The aim of this search is to find which of 8 crystals of four elements has a bulk modulus of 137 GPa, within 5 GPa. The bulk modulus is calculated for one candidate at a time with PET-OMAD-S in UPET.

Earlier calculations give the following values of the volume per atom for the candidates.

```
candidate	structure	volume per atom (Å³)
Li2TaNbO6	P4/m	11.27
Al2Ga3InN6	P3m1	11.73
Na4MgZn3As4	I-42m	20.63
Li4MgZn3As4	P-43m	17.56
AlWAsC	P3m1	16.06
AlGa4In3Sb8	Pm	30.82
Zr2Ti4NbN7	R-3m	10.16
Ba2HfTiO6	Amm2	13.65
```

The choice among the candidates draws on earlier results for crystals of four elements, in which those with a larger volume per atom mostly have a lower bulk modulus.

1. The search started from Na4MgZn3As4, for which the calculated bulk modulus is 37 GPa.
2. As the value is too low, the search moved to a smaller volume per atom, taking Al2Ga3InN6 (11.73 Å³). The outcome was 173 GPa.
3. The last two results, taken on a straight line, point to a volume per atom of approximately 14.09 Å³. This is best matched among the remaining crystals by Ba2HfTiO6, with 13.65 Å³. The result was 138 GPa.

This crystal meets the requirement, and the search is accordingly closed.